Which of the 11 crystals of three elements has a volume per atom of 20.96 Å³, within 0.70 Å³? To answer this, candidates were calculated one after another with PBE in GPAW 26.7.0.

The following table gives the known mean atomic mass of each candidate.

```
candidate  structure  mean atomic mass (u)
HfNbSi          Pnma                  99.8
AuHgPb8         C222                 205.5
TiNbAl4         F222                  41.5
PdPtCl8         Imm2                  58.5
K2PdC2         P-3m1                  41.7
CaZn2As2       P-3m1                  64.1
Al2BiAs          R3m                  84.5
ZnBi2O6     P4_2/mnm                  64.4
Zr3Ge3N8        R-3m                  43.1
Al2GaP3           Cm                  36.1
GaInBi2        P-4m2                 150.6
```

The selection relied on a trend seen in earlier results for crystals of three elements, in which a higher mean atomic mass usually accompanies a larger volume per atom.

We began with K2PdC2, for which the volume per atom was calculated to be 24.40 Å³. To lower the value, a candidate with a lower mean atomic mass was selected. Al2GaP3, with 36.1 u, gave 21.06 Å³. This crystal thus satisfies the target of 20.96 Å³ and concludes the search.